At which pressure does BaHfAl2O6 (P4/mmm) have a lattice parameter c of 7.443 Å? Tolerance 0.004 Å. Runs use CHGNet 0.3.0 in the chgnet package. Settings are limited to 0, 2.5, 5 and 7.5 GPa. Other values cannot be run.

Started at 0 GPa. Result: 7.476 Å. The result is too high. From physics, pressure usually shortens the lattice parameters. So the search goes to 5 GPa. It gives 7.418 Å. A line through the last two points hits the target near 2.8 GPa. Closest option is 2.5 GPa. Got 7.445 Å. This is within the tolerance of the target. The search ends.

Here are the runs in the order they were done.

```json
[
  {"pressure (GPa)": 0, "c (Å)": 7.476},
  {"pressure (GPa)": 5, "c (Å)": 7.418},
  {"pressure (GPa)": 2.5, "c (Å)": 7.445}
]
```